Calculations with r2SCAN in the unnamed code are carried out on 11 crystals of space group P4mm that contain oxygen, one at a time, to find one with a band gap of 0.473 eV, within 0.100 eV.

For all candidates, the formation energy has already been calculated. The values are collected below.

```
candidate  formation energy (eV/atom)
Zr2Ge2SeO                     −1.2967
MgTiO3                        −2.9894
CaTiO3                        −3.3958
KTaBi2O6                      −1.9497
WMoO6                         −2.1695
W3MoO12                       −2.2354
ZrSnO3                        −2.5907
ReMoO6                        −1.8958
BaTiO3                        −3.4103
SrTiO3                        −3.4587
NaTi2BiO6                     −2.6437
```

Previous calculations on crystals of space group P4mm that contain oxygen show a tendency for the band gap to be smaller when the formation energy is higher. This tendency informs the choice of the next candidate. Starting with NaTi2BiO6, the result obtained is 2.943 eV. This is too high, so a crystal with a higher formation energy is chosen next: Zr2Ge2SeO, with a formation energy of −1.2967 eV/atom. It gives 0.000 eV. As the result is too low, a candidate with a lower formation energy is taken next. For ReMoO6 (−1.8958 eV/atom), the calculation gives 0.000 eV. The value lies below the target. The search therefore moves to WMoO6, whose formation energy of −2.1695 eV/atom is lower, and obtains 0.475 eV. The value agrees with the target of 0.473 eV within the tolerance, so this crystal is the one being looked for.